Using LAK in VASP, we searched for the biaxial strain in the (001) plane at which HfGeO4 (Cmmm) has a volume per atom of 11.302 Å³, within 0.030 Å³. Only -1, 0, +1 and +2 % are available as settings for the runs.

Starting at +2 %, we obtain 11.359 Å³. The current result is too high. Because stretching a crystal usually gives it more volume, the search moved to +1 %, which gave 11.196 Å³. No setting met the tolerance. The target of 11.302 Å³ lies between the results for +1 % and +2 %, which are neighbouring settings, but neither result is close enough. The closest is +2 %, with 11.359 Å³. A straight line between the two results reaches the target at about +1.7 %.